Among 11 crystals of space group P6_222, the one with a mean nearest-neighbour distance of 2.23 Å, within 0.04 Å, is sought. The mean nearest-neighbour distance is calculated for one candidate at a time with PBEsol in the unnamed plane-wave code. The table below summarizes the mean atomic mass of each candidate, which does not need to be calculated.

| candidate | mean atomic mass (u) |
|---|---|
| MoSi2 | 50.7 |
| Al2Sn | 57.6 |
| GeSe2 | 76.9 |
| MoC2 | 40.0 |
| SiO2 | 20.0 |
| NbSi2 | 49.7 |
| WSi2 | 80.0 |
| GeS2 | 45.6 |
| GeO2 | 34.9 |
| SrPt2Si | 126.5 |
| TaAs2 | 110.3 |

In earlier results for crystals of space group P6_222, the mean atomic mass and the mean nearest-neighbour distance mostly increase together. This relation, limited to crystals of space group P6_222, served as a guide in the search. The first candidate is Al2Sn, for which a mean nearest-neighbour distance of 2.94 Å is obtained. This result is too high, so a crystal with a lower mean atomic mass is taken next: SiO2, with a mean atomic mass of 20.0 u. It gives 1.62 Å. A straight line through the last two results places the target at a mean atomic mass of about 37.4 u. Of the remaining candidates, GeO2 (34.9 u) comes closest and gives 1.74 Å. A crystal with a higher mean atomic mass is required because the result lies below the target. MoSi2, with a mean atomic mass of 50.7 u, is calculated next and gives 2.55 Å. A linear estimate from the two most recent results points to a mean atomic mass of about 44.5 u. The nearest remaining candidate is GeS2, with 45.6 u, for which 2.24 Å is obtained. This is within the tolerance of the target, 2.23 Å, and this crystal is therefore identified as the one sought. The search ended after five runs.